Calculations with revPBE in ABINIT are used to find the biaxial strain in the (001) plane at which the band gap of K2TaNbO6 (P4/mmm) comes to 1.60 eV, within 0.01 eV. The structures themselves come from an earlier relaxation with PBEsol. The available runs cover -1, 0, +1 and +2 % and nothing in between.

The first run, at 0 %, gives 1.66 eV. That is too high, and a single run does not show which way to go, so a second run follows at +1 %. It gives 1.61 eV. This result falls inside the tolerance, and the search stops here.